**Finding the strain along [100] under uniaxial stress at which OsSb2 (Pnnm) reaches a set volume per atom**

Using PBEsol in VASP, I search for the strain along [100] under uniaxial stress that gives OsSb2 (Pnnm) a volume per atom of 21.20 Å³, with a tolerance of 0.02 Å³. In this workflow I am limited to the settings -2, -1, 0, +1 and +2 %.

At +1 %, the first calculation yields 21.36 Å³. The value so far is too high. Since stretching a crystal usually gives it more volume, I moved to 0 %, which gave 21.28 Å³. From the last two runs, a linear estimate gives roughly −1.0 %. I use −1 %, as close as the settings allow, and get 21.20 Å³. The value is within the tolerance, which completes the search in three runs.